### Finding a wanted formation energy among crystals that contain platinum

Target: a formation energy of -0.1795 eV/atom, within 0.0300 eV/atom. The candidates are 8 crystals that contain platinum. Their formation energy is calculated one by one with PBEsol in Quantum ESPRESSO 7.5. For each candidate, the volume per atom is known from previous calculations. The table collects these values.

```
candidate     structure  volume per atom (Å³)
ZrPtGe     half-Heusler                19.176
CsRbPt3S4          Fmm2                25.450
TiPtGe2          Pmn2_1                16.205
Ba4PtO6            R-3c                17.168
Fe2NiPt          P4/mmm                12.146
CdPt3        Cu3Au type                15.720
HgPt2S3           P-3m1                18.706
PtSi          rock salt                15.531
```

Earlier results for crystals that contain platinum show a trend. Those with a larger volume per atom mostly have a lower formation energy. This guides the choice. The rule applies only to crystals that contain platinum.

The first candidate is TiPtGe2. Its formation energy comes out at -0.5460 eV/atom. The value falls short. A smaller volume per atom should help. PtSi has 15.531 Å³ and gives -0.3575 eV/atom. The result is too low. Next comes Fe2NiPt, with a smaller volume per atom of 12.146 Å³. Its value is -0.1591 eV/atom. That is the crystal looked for. No further candidates are needed.